Searching crystals that contain lead for a target formation energy

Among 10 crystals that contain lead, you look for a formation energy of -1.50 eV/atom, with a tolerance of 0.09 eV/atom. The calculations run one by one in GPAW with PBE. For each candidate you already know the mean atomic mass, as listed here.

```
candidate	structure	mean atomic mass (u)
CsSnPbF5	Fmmm	69.23
CsSnPbBr5	Fmmm	107.29
GeSn2Pb	R3m	129.31
GePb3C2	C222_1	119.71
Au2Pb	cubic Laves	200.38
ZrNbPb2O6	P4mm	69.45
TiCuPbO4	I4mm	54.66
Ge7Pb	I-42m	89.45
MgSn2Pb2Te2Se3	Cm	116.82
SnPb3SeS3	Pm-3m	114.43
```

Earlier results for crystals that contain lead show that a higher mean atomic mass mostly goes with a higher formation energy. We use this to choose the next candidate.

Ge7Pb comes first, with a formation energy of 0.08 eV/atom. Since the value exceeds the target, TiCuPbO4 comes next, with a lower mean atomic mass of 54.66 u. It gives -1.46 eV/atom. The value is close enough to -1.50 eV/atom, so this crystal is the answer.